Matching a required ionisation energy among films that contain tellurium

Goal: an ionisation energy of 4.732 eV, within 0.030 eV, among 12 films that contain tellurium. Candidates are run singly with PBEsol in Quantum ESPRESSO.

The candidates and their band gaps, from earlier calculations:

| candidate | crystal structure | film | band gap (eV) |
|---|---|---|---|
| SnPb4Te5(11-20) | R-3m | 9.1 Å | 0.693 |
| MgHg4Te5(100) | I-4m2 | 9.2 Å | 0.766 |
| Cd5Te4S(11-20) | R3m | 6.8 Å | 1.477 |
| MgCd3Te2S2(11-20) | R3m | 4.3 Å | 2.223 |
| Cd3HgTe3Se(11-20) | R3m | 6.8 Å | 1.246 |
| Ge2SnTe2Se(010) | Cm | 8.3 Å | 0.295 |
| Hg2TeSe(11-20) | R3m | 4.5 Å | 1.177 |
| MnZnCdTe3(010) | Imm2 | 8.8 Å | 0.518 |
| Cd2HgTe2Se(11-20) | P3m1 | 9.0 Å | 1.023 |
| CdPb4Te4S(11-20) | R3m | 8.8 Å | 0.946 |
| Ge5Te2Se2S(11-20) | R3m | 8.0 Å | 0.566 |
| MgZnHg3Te5(100) | Imm2 | 4.5 Å | 1.499 |

The choice is guided by earlier results for films that contain tellurium: where the band gap is larger, the ionisation energy is mostly higher as well.

1. First run: CdPb4Te4S(11-20), giving 4.795 eV.
2. The result is above target. Next is MgHg4Te5(100), with a smaller band gap of 0.766 eV, giving 5.040 eV.
3. For MgHg4Te5(100), the result departs from the target despite its band gap. The search goes on. Ge2SnTe2Se(010) follows, chosen for its smaller band gap of 0.295 eV. Result: 4.523 eV.
4. A straight-line estimate gives a band gap of about 0.485 eV. Of the remaining candidates, MnZnCdTe3(010) at 0.518 eV is nearest. Result: 4.739 eV.

That meets the target within the tolerance. This crystal is the one sought, and the search ends here.